Using HSE06 in the unnamed plane-wave code, I calculated the effective electron mass for one candidate at a time, to find which of 14 crystals that contain tin reaches 0.80 mₑ within 0.03 mₑ.

As a starting point, here are the band gaps of the candidates from earlier calculations.

```
candidate,structure,band gap (eV)
MgSnAsP,R3m,0.44
CdCu2SnSeS3,Cm,1.08
Ag2HgSnSe4,I-42m,0.43
SiSnPb2P4,I-4,0.42
MgSn3C4N8,R-3m,1.37
CdCu2SnSe3S,Cm,0.82
ZnAu2SnSe3S,Cm,0.50
Cs4Sn4Br5Cl7,Pm,3.61
CdCu2SnSe2S2,Fmm2,0.93
Si2Ge3SnN8,Pm,3.79
ZnSnAsP,R3m,0.55
CaCu2SnSe3S,Cm,1.60
Ge5SnN8,Pm,3.11
Cs4Sn4BrCl11,Pm,3.81
```

In earlier results for crystals that contain tin, the band gaps and effective electron masses mostly rise together, a larger band gap going with a larger effective electron mass. I used this when choosing among the candidates.

The search began with SiSnPb2P4, which gave 0.29 mₑ. The result being too low, the next candidate was Cs4Sn4Br5Cl7, which has a larger band gap (3.61 eV). It gave 0.81 mₑ. This is the crystal I was looking for, so the search ends here.